The strain along [010] under uniaxial stress is sought at which CoNi2Si6 (Immm) has a volume per atom of 12.72 Å³, within 0.01 Å³, using calculations with r2SCAN in VASP 6.6.1. No settings other than -2, -1, 0, +1 and +2 % were accessible to the calculations.

At −2 %, the first run yields 12.62 Å³. Since stretching a crystal usually gives it more volume and the present value is too low, 0 % is the natural next setting. It yields 12.69 Å³. A straight line through the last two runs reaches the target at about +0.9 %. The nearest available setting, +1 %, gives 12.72 Å³. This is close enough to the target, and three runs suffice.